At which biaxial strain in the (110) plane would the volume per atom of Ti (fcc) come to 16.97 Å³, within 0.06 Å³? This was determined by PET-OMat-S calculations in UPET. Runs were possible only at the following settings: -3, -1.5, 0, +1.5 and +3 %.

The first run, at 0 %, gave 17.23 Å³. The run left the value too high. As stretching a crystal usually gives it more volume, the setting was moved to -1.5 %, and the result was 16.96 Å³. This was within the tolerance of the target, and the search ended after two runs. The runs, interpolated, gave about -1.44 % as the setting for exactly 16.97 Å³.